**Control of the volume per atom of W3MoSi6Ge2 (C2/m) through the biaxial strain in the (100) plane**

The question here is at which biaxial strain in the (100) plane the volume per atom of W3MoSi6Ge2 (C2/m) reaches 13.85 Å³, within 0.03 Å³. I answered it with PBE calculations in VASP 6.6.1. Only a fixed set of settings could be run, namely -3, -2, -1 and 0 %.

The starting point was −3 %, where the value came out as 13.42 Å³. It is known that stretching a crystal usually gives it more volume. Because the current value was too low, this pointed to −1 % as the next setting, and the run there gave 13.86 Å³. The result meets the target of 13.85 Å³ within the tolerance, which ended the search after two runs.